The question is at which pressure the effective electron mass of PH2SeC8F3 (P-1) reaches 2.918 mₑ, within 0.060 mₑ. I answered it with rVV10 calculations in the unnamed plane-wave code. Any run would have to use one of 0, 1.5, 3 and 6 GPa.

At 0 GPa, the first result is 3.725 mₑ. Since the first run already used a setting at the end of the range, there was nowhere to go but back. Its value had been too high. I moved to 1.5 GPa. That run gives 3.180 mₑ. Still short of the target, though in the right direction. At 3 GPa the result is 2.893 mₑ. That result meets the target within the tolerance. No further runs are needed. An interpolation between the runs places exactly 2.918 mₑ near 2.87 GPa.